### Search among crystals that contain silver for a target elastic constant C44

Which of 8 crystals that contain silver has an elastic constant C44 of 4.5 GPa, within 1.0 GPa? Candidates were calculated one at a time with PET-OMAD-S+D3(BJ) in UPET.

Earlier calculations had already given the volume per atom of every candidate. These values are listed below.

```
candidate    structure  volume per atom (Å³)
BaAg2S2          P-3m1                21.922
Ca3Ag3Sb2As      P-62m                21.601
Mg2AlAgS4        I-42m                20.954
GaAg2BTe4          I-4                25.839
InCd2AgSe4       I-42m                26.812
Rb2LuAgI6        Fm-3m                38.540
YAgSe2            P3m1                24.309
AlAgSi2N4          I-4                10.344
```

For crystals that contain silver, a larger volume per atom had mostly gone with a lower elastic constant C44 in earlier results, and this was used to decide which candidate to try.

The calculation for Mg2AlAgS4, taken first, gave 25.2 GPa. The value was above the target. A larger volume per atom was needed, and GaAg2BTe4, at 25.839 Å³, gave 20.8 GPa. Being too high, the result pointed to a larger volume per atom. InCd2AgSe4 (26.812 Å³) was calculated next and gave 19.9 GPa. This was too high, so a crystal with a larger volume per atom came next: Rb2LuAgI6, whose volume per atom was 38.540 Å³. It gave 3.9 GPa. That result was within the tolerance, and the search among the crystals ended with this one.